### Finding the number of layers at which WTe2 (P6_3/mmc) reaches a given minimum direct gap

In this exercise, the number of layers is varied until the minimum direct gap of WTe2 (P6_3/mmc) equals 1.06 eV within 0.01 eV. The values are calculated with LDA using PySCF 2.15.1. It should be mentioned that the crystal structures had been relaxed with rev-vdW-DF2 before these values were calculated. The admissible settings for a run are 1, 2, 3 and 4 layers. No other values can be treated.

We begin at 1 layer, which yields 1.12 eV. The first run was made at the extreme setting, and the value obtained is too high. Only settings on one side remain, so 3 layers is taken next. It gives 1.03 eV. The runs at 1 layer and 3 layers bracket the target. A calculation at 2 layers, between these two, gives 1.06 eV. This agrees with the target within the tolerance, and the search concludes.